## ScAl2 (cubic Laves): pressure for a specified density

At which pressure does ScAl2 (cubic Laves) have a density of 3.26 g/cm³, within 0.01 g/cm³? This is determined with PBEsol calculations in VASP. Only the following settings are available for runs: 0, 3, 6 and 9 GPa.

The first run, at 0 GPa, gives 3.08 g/cm³. Pressure raises the density. As the value is too low, 6 GPa is the next setting to try. It gives 3.26 g/cm³. This meets the target: 6 GPa gives 3.26 g/cm³, after two runs.